This section determines the biaxial strain in the (111) plane for which the mean nearest-neighbour distance of PbSe (rock salt) is 3.043 Å within 0.001 Å. All runs use PBEsol in GPAW 26.7.0. Runs are available at -1.5, -1, -0.5 and 0 % and at no intermediate or further settings.

A first run at 0 % results in 3.047 Å. It is known that stretching a crystal usually moves its atoms apart. With the current value too high, this points to −1 % as the next setting. The run gave 3.038 Å.

A linear estimate from the last two results gives about −0.44 %. The closest setting that can be used is −0.5 %, and it gives 3.043 Å. This meets the target within the tolerance. The search stops here, with three runs made in total.